GaAlAs2 (P3m1): the biaxial strain in the (0001) plane is sought at which the mean nearest-neighbour distance equals 2.4730 Å within 0.0009 Å. Runs use r2SCAN in VASP. Runs are available only at 0, +1.2, +2.4 and +3.6 %.

The search begins at 0 %, with a result of 2.4535 Å. The value is too low. Since stretching a crystal usually moves its atoms apart, the next setting is +1.2 %, which gives 2.4680 Å. The step was in the right direction but too small. At +2.4 %, further along, the result is 2.4707 Å. A straight line through the last two runs reaches the target at about +3.4 %. The nearest available setting, +3.6 %, gives 2.4730 Å. The target was 2.4730 Å. This result is within tolerance, and the search stops here.